The search covers 11 crystals that contain palladium. The goal is a volume per atom within 0.30 Å³ of 19.72 Å³, computed with PBE+U in VASP 6.6.1 for one candidate after another. The mean atomic mass of each candidate is already known:

```json
[
  {"candidate": "Gd3Ga3CoPd2 (P-6)", "mean atomic mass (u)": 105.9},
  {"candidate": "Eu3Pd13B2 (P6/mmm)", "mean atomic mass (u)": 103.4},
  {"candidate": "Fe2Pd3PtO8 (P-1)", "mean atomic mass (u)": 53.9},
  {"candidate": "EuZnPd (Pnma)", "mean atomic mass (u)": 107.9},
  {"candidate": "Gd3Pd20P6 (Fm-3m)", "mean atomic mass (u)": 96.1},
  {"candidate": "Cs4MnPd3F12 (R-3m)", "mean atomic mass (u)": 56.7},
  {"candidate": "EuGa3Pd (Cmcm)", "mean atomic mass (u)": 93.5},
  {"candidate": "Eu4PdSn (F-43m)", "mean atomic mass (u)": 138.8},
  {"candidate": "Na2Fe3PdO6 (R-3m)", "mean atomic mass (u)": 34.7},
  {"candidate": "GdGaPd (Pbcm)", "mean atomic mass (u)": 111.1},
  {"candidate": "Gd2Pd9Ge3 (C2/c)", "mean atomic mass (u)": 106.4}
]
```

In earlier results on crystals that contain palladium, the volume per atom was mostly larger for those with a higher mean atomic mass. This trend guides the choice. Eu3Pd13B2 is calculated first and gives 17.65 Å³. The value is too low. Moving to a higher mean atomic mass, we take GdGaPd, whose mean atomic mass is 111.1 u, and obtain 20.51 Å³. A straight line through the last two results puts the target at a mean atomic mass of about 109.0 u. Of the remaining candidates, EuZnPd comes nearest (107.9 u) and gives 22.23 Å³. EuZnPd goes against the rule of thumb, since its result lies further from the target. The mean atomic mass alone does not decide the outcome. Since the value exceeds the target, we pick Gd3Ga3CoPd2, with a lower mean atomic mass of 105.9 u. Its result is 19.72 Å³. This is the crystal the search was looking for. It took four runs.